**Finding the pressure that gives SnGeSiC (Pmm2) a target lattice parameter b**

At which pressure does the lattice parameter b of SnGeSiC (Pmm2) come to 3.8980 Å, within 0.0030 Å? This was determined from PET-OMAD-S calculations in UPET. Apart from 0, 1.5, 3 and 4.5 GPa, no settings are accessible to the runs.

The initial run was done at 0 GPa and yields 3.9524 Å.

The value so far is too high. Since pressure usually shortens the lattice parameters, the next run uses 3 GPa, which gives 3.8961 Å. The target of 3.8980 Å is thus met within tolerance, and the search stops here.